At which strain along [110] under uniaxial stress does the uniaxial stress of TaNb3B4 (Pm-3m) come to -6.18 GPa, within 0.60 GPa? Calculations with HSE06 in the unnamed plane-wave code give the answer. Keep in mind that runs exist for -1.6, -0.8, +0.8 and +1.6 % only.

Starting at +1.6 %, we obtain 5.78 GPa. At this point the result is too high. It is known that more stretching needs more tensile stress. The search therefore continues with +0.8 %, and the value becomes 2.93 GPa. A straight line through the two latest points meets the target at roughly -1.76 %, so the next run is at the nearest available setting, -1.6 %. It yields -6.14 GPa. The result lies within the tolerance, and no further runs are needed.